To identify a crystal with a net spin moment per atom of 0.9 μB (tolerance 0.1 μB) among 12 crystals that contain iron, r2SCAN+rVV10 calculations were run in VASP for one candidate at a time. The geometries used here were taken from earlier relaxations with PBEsol. Previously calculated values of the density of states near the Fermi level for the candidates are summarised below.

| candidate | DOS within 0.2 eV of the Fermi level (states/eV per atom) |
|---|---|
| Fe3Si (Fm-3m) | 0.68 |
| LaFeO3 (R-3c) | 0.33 |
| TiFePd6 (P4/mmm) | 0.42 |
| MnFeNi3Pt3 (P-4m2) | 0.46 |
| AlFe4Pd2Bi (R3m) | 0.41 |
| BaFe2Se4 (I4/m) | 0.37 |
| FeCo (R-3m) | 0.74 |
| FeNiPdPt (P2/m) | 0.81 |
| Fe2CoNi5 (P4/mmm) | 0.38 |
| Sc3FeC4 (Immm) | 0.34 |
| FeNi2Pt (R-3m) | 0.97 |
| NbMn2FeO6 (R3) | 0.34 |

Earlier results for crystals that contain iron showed that those with a higher density of states near the Fermi level mostly had a larger net spin moment per atom. This guided the choice of candidates.

The first candidate was FeNi2Pt, for which the net spin moment per atom came out as 1.2 μB.

The value was above the target. A crystal with a lower density of states near the Fermi level, FeNiPdPt at 0.81 states/eV per atom, was calculated next and yielded 1.2 μB.

The next candidate, Fe3Si, was chosen for its lower density of states near the Fermi level of 0.68 states/eV per atom, because the previous value was too high. It gave 1.5 μB.

For Fe3Si, the value moved away from the target in spite of the rule of thumb. Other factors besides the density of states near the Fermi level evidently played a role, and further candidates were calculated. As the last result was too high, the search moved to a lower density of states near the Fermi level and took AlFe4Pd2Bi (0.41 states/eV per atom), giving 1.4 μB.

Since the value exceeded the target, the next candidate had a lower density of states near the Fermi level. This was LaFeO3 (0.33 states/eV per atom), which gave 0.8 μB.

With this result, the crystal that was looked for had been found.